Finding a crystal with a chosen density among crystals that contain gold

The question is which of 12 crystals that contain gold has a density of 10.3 g/cm³, within 0.3 g/cm³. I calculate the density for one candidate at a time with PET-OMat-S in UPET 0.3.1.

For every candidate I already have the mean atomic mass:

| candidate | structure | mean atomic mass (u) |
|---|---|---|
| Ni3AuSn4 | Pmma | 106.0 |
| Au3Pd3Sn2 | Amm2 | 143.4 |
| AuSbS2 | R-3m | 95.7 |
| Au4W | I4/m | 194.3 |
| MgAuBi | P4/nmm | 143.4 |
| InAuSb2 | P3m1 | 138.8 |
| CoAuAs2S2 | P2_1 | 78.3 |
| Au2Pb | cubic Laves | 200.4 |
| GaAuS2 | I-42d | 82.7 |
| Cu2AuSn | P-6m2 | 110.7 |
| FeCuAuPt | Pmm2 | 127.9 |
| CuAgAu2 | Heusler | 141.3 |

Among crystals that contain gold, a higher mean atomic mass has mostly gone with a higher density in earlier results. I let this guide my choice.

The first candidate is Ni3AuSn4, which gives 9.3 g/cm³. Too low. The next candidate has a higher mean atomic mass: Cu2AuSn (110.7 u). The result is 10.1 g/cm³. This crystal is the one I was looking for, so the search ends here.